Which share of V replaced by Nb gives V3Ni (Pm-3n) a lattice parameter a of 4.948 Å within 0.020 Å? Calculations with r2SCAN in the unnamed code answer this. No settings other than 0, 16.7, 66.7, 83.3 and 100 % can be run.

A first calculation at 16.7 % returns 4.717 Å.

This is too low, and one run does not show which way to go. A second run at 66.7 % gives 4.938 Å.

This is within the tolerance, so the search ends after two runs.